For SiC (wurtzite), the aim is to find the biaxial strain in the (11-20) plane at which the volume per atom comes to 10.603 Å³, within 0.030 Å³, using PBE+D4 calculations in VASP 6.6.1. Within this work, runs are possible at -1.6, -0.8, 0, +0.8 and +1.6 % and at no other settings.

With 0 % as the first setting, the result is 10.298 Å³. It is known that stretching a crystal usually gives it more volume. With the present value too low, the next run therefore uses +0.8 %, which yields 10.438 Å³. A straight line through the last two runs reaches the target at about +1.74 %. The nearest available setting is +1.6 %, and it gives 10.583 Å³. Here the tolerance is met, and the search stops after three runs in total.

For reference, every run discussed in this section is collected in the following table in chronological order.

| strain (%) | volume per atom (Å³) |
|---|---|
| 0 | 10.298 |
| 0.8 | 10.438 |
| 1.6 | 10.583 |